Reaching a target minimum direct gap in HfSnSe4 (P-3m1) through the biaxial strain in the (0001) plane

The question is at which biaxial strain in the (0001) plane the minimum direct gap of HfSnSe4 (P-3m1) reaches 1.59 eV, within 0.01 eV. I answered it with G0W0@PBE calculations in ABINIT 10.8.3. Before these calculations, the structures had been relaxed with r2SCAN+D3(BJ). Only -1, 0, +1 and +2 % are available as settings for the runs.

I started at -1 %, which gives 1.55 eV. The opening run was at the limit of the settings and gave too low a value. All other settings are therefore on the same side, and +1 % came next. It returned 1.63 eV. Drawing a straight line through the last two results gives roughly 0.0 %. The next run is at 0 %, the nearest available setting, and gives 1.59 eV. That meets the target of 1.59 eV: at 0 % the value is 1.59 eV, after three runs in total.

The table below lists every run from the steps above in chronological order.

| strain (%) | minimum direct gap (eV) |
|---|---|
| -1 | 1.55 |
| 1 | 1.63 |
| 0 | 1.59 |